**Searching among crystals that contain potassium for a chosen effective electron mass**

The task is to find, among 12 crystals that contain potassium, a crystal with an effective electron mass of 0.534 mₑ, within 0.010 mₑ. We calculate the effective electron mass for one candidate after another, with PBEsol in FLEUR MaX-R8.1. We take the crystal structures as relaxed earlier with r2SCAN.

The following table gives the band gap for each candidate, as obtained in earlier calculations.

```
candidate         structure  band gap (eV)
CsKF2                P4/mmm            5.0
K2SiF6                Fm-3m            7.6
KI                rock salt            3.8
KBaHfNbO6             F-43m            2.4
KTaO3      cubic perovskite            2.1
K2BrCl                 R-3m            4.4
KTl2Bi3S6              C2/m            0.8
KIrS2                 P-3m1            1.2
KF                rock salt            6.1
KGeI3      cubic perovskite            0.4
KAgCl2                P-3m1            2.5
KICl2                  R-3m            2.0
```

For crystals that contain potassium, earlier results suggest a simple trend: the band gap and the effective electron mass tend to rise together, so a larger band gap mostly means a larger effective electron mass. We let this trend guide the search. We start the search with KAgCl2 and obtain 0.375 mₑ. The result is below the target. We therefore choose a candidate with a larger band gap, namely K2BrCl at 4.4 eV, and obtain 0.404 mₑ. That lies below the target, so we look for a larger band gap. The choice is KF, whose band gap is 6.1 eV, and the result is 0.538 mₑ. Since this falls within the tolerance, this crystal is the answer, found after three runs.